The question is at which biaxial strain in the (001) plane the density of Cs2HgO2 (I4/mmm) comes to 5.628 g/cm³, within 0.010 g/cm³. It is settled by PBE calculations run in VASP. Possible settings: -2, -1, 0, +1 and +2 % only.

At 0 % the result is 5.489 g/cm³. Next run: -1 %, chosen because the value is too low and stretching a crystal usually lowers its density. It gives 5.561 g/cm³.

Following a straight line through the last two runs, about -1.9 % should hit the target. At -2 %, the nearest setting available, the result is 5.631 g/cm³. This is within the tolerance, so the search ends.